The question was which of these 8 crystals that contain hydrogen has an effective hole mass of 0.48 mₑ, give or take 0.02 mₑ. I ran the candidates one by one with GLLB-SC in GPAW. All crystal structures come from an earlier relaxation with PBE. Below is what earlier calculations give for the band gap of each candidate.

```
candidate         band gap (eV)
ZnSnH6 (Imma)               1.1
SrHBr (P4/nmm)              6.9
BaTiH2S2 (Pmm2)             1.3
KNaTe2H2 (Pm)               4.5
BaTiTe2H2 (Pmm2)            0.6
AlTlH4 (I4/mcm)             1.3
BaTiH2Se2 (Pmm2)            1.2
ZnGeH6 (Imma)               1.1
```

Among crystals that contain hydrogen, a larger band gap mostly goes with a larger effective hole mass. That guides the choice here.

The first run was for AlTlH4. It gave an effective hole mass of 0.52 mₑ.

That is too high, so I picked a crystal with a smaller band gap: ZnGeH6, at 1.1 eV. It gave 0.46 mₑ.

This one fits, so I stopped here.